Which of 12 crystals of space group R-3m has a linear thermal expansion coefficient at 300 K of 15.5 ×10⁻⁶/K, within 0.6 ×10⁻⁶/K? The linear thermal expansion coefficient at 300 K is calculated with PET-OMAD-S in UPET for one candidate at a time. The Debye temperature of the candidates, as obtained in earlier calculations, is summarised in the following table.

| candidate | elastic Debye temperature (K) |
|---|---|
| CdPb3S4 | 205.5 |
| Zr2TaB6 | 766.3 |
| CaSi2 | 502.2 |
| Cu | 355.2 |
| NaScSe2 | 300.8 |
| BaZn | 177.9 |
| GaInN2 | 498.7 |
| YHf2B6 | 689.5 |
| NaTiS2 | 444.2 |
| TiV2B6 | 1114.9 |
| Ti2VB6 | 1161.4 |
| ScGaN2 | 629.5 |

Among crystals of space group R-3m, a higher Debye temperature mostly goes with a smaller value of linear thermal expansion coefficient at 300 K, according to earlier results. The search makes use of this.

1. The calculation for CdPb3S4, taken first, yields 21.0 ×10⁻⁶/K.
2. To bring the value down, the next candidate is GaInN2, with a higher Debye temperature of 498.7 K. Its result is 13.4 ×10⁻⁶/K.
3. From a linear estimate, the target corresponds to a Debye temperature of about 417.7 K. The search continues with NaTiS2, whose Debye temperature of 444.2 K is nearest, and obtains 15.6 ×10⁻⁶/K.

This crystal fulfils the condition, which concludes the search.